# Screening crystals that contain selenium for a target band gap

The question is which of 9 crystals that contain selenium reaches a band gap of 0.521 eV, with a tolerance of 0.090 eV. Candidates are calculated individually with MVS in VASP. All structures had previously been relaxed with r2SCAN.

For each candidate, the mean atomic mass is available in advance:

| candidate | mean atomic mass (u) |
|---|---|
| ZnAlAsSe (R3m) | 61.6 |
| MgCd3Se4 (P-43m) | 84.7 |
| Zn3Se2S (P3m1) | 64.4 |
| ScZnAsSe (R3m) | 66.1 |
| Cd3Se2S (P3m1) | 87.9 |
| CdSe (zinc blende) | 95.7 |
| Hg3Se2S (P3m1) | 132.0 |
| Mg2SeS (I-42d) | 39.9 |
| Hg4Te2SeS (P3m1) | 146.1 |

The candidates are crystals that contain selenium. For such crystals that contain selenium, earlier results link a higher mean atomic mass with a smaller band gap in most cases. The choice relies on this link.

The first calculation, for ScZnAsSe, yields a band gap of 2.302 eV. To bring the value down, CdSe is calculated next, with a higher mean atomic mass of 95.7 u. It yields 1.879 eV. The value exceeds the target, so the search moves to a higher mean atomic mass. Hg3Se2S, at 132.0 u, gives 0.471 eV. With this result the target of 0.521 eV is met, and the search stops after three runs.